### Finding the thickness of a film with (10-11) faces that gives VB2 (P6/mmm) the wanted mean nearest-neighbour distance

Using SevenNet-0 in SevenNet, we search for the thickness of a film with (10-11) faces that gives VB2 (P6/mmm) a mean nearest-neighbour distance of 1.887 Å, within 0.001 Å. Calculations were possible only at 3.9, 7.8, 11.7 and 15.6 Å.

Starting with 11.7 Å, we get 1.891 Å. That is too high, and one run does not tell us which way to go, so a second run follows at 15.6 Å. It gives 1.897 Å.

The last step went the wrong way, so we go to the other side, to 7.8 Å. It gives 1.887 Å. Since the result now agrees with the target within the tolerance, no further runs are needed.

The runs discussed so far are summarised below in the order in which they were performed.

```
thickness (Å)  mean nearest-neighbour distance (Å)
11.7                                         1.891
15.6                                         1.897
7.8                                          1.887
```